## On the share of S replaced by Te needed for a given density in MgCdS2 (Cm)

Which share of S replaced by Te gives MgCdS2 (Cm) a density of 4.0 g/cm³, within 0.1 g/cm³, is determined here by calculations with r2SCAN in the unnamed plane-wave code. Runs could be performed at 0, 25, 50, 75 and 100 % and at no other settings.

The first run, at 100 %, gives 4.7 g/cm³. With the first run placed at the extreme end of the range and its result too high, the search could only move in one direction. 50 % was therefore tried next, giving 4.3 g/cm³.

The last step went the right way but not far enough, so the next run is at 25 %, further on. It gives 3.9 g/cm³. That result is within the tolerance, and no further runs were needed. By interpolation, the value would be exactly 4.0 g/cm³ at about 31.3 %.